### Reaching a target lattice parameter c in CrWCN (I-4m2) by varying the pressure

The task is to find the pressure that brings the lattice parameter c of CrWCN (I-4m2) to 8.5537 Å, within 0.0030 Å. Each run is a SevenNet-0 calculation in SevenNet 0.13.0. Only the settings 0, 2, 4 and 6 GPa are open to us.

First run: at 0 GPa, the result is 8.5945 Å. So far the value is too high. We know that pressure usually shortens the lattice parameters. The search therefore moves to 2 GPa. The result is 8.5758 Å.

Draw a straight line through the last two results. It meets the target near 4.4 GPa. We run the nearest setting, 4 GPa, and get 8.5517 Å. The result is close enough to 8.5537 Å. The search is complete after three runs.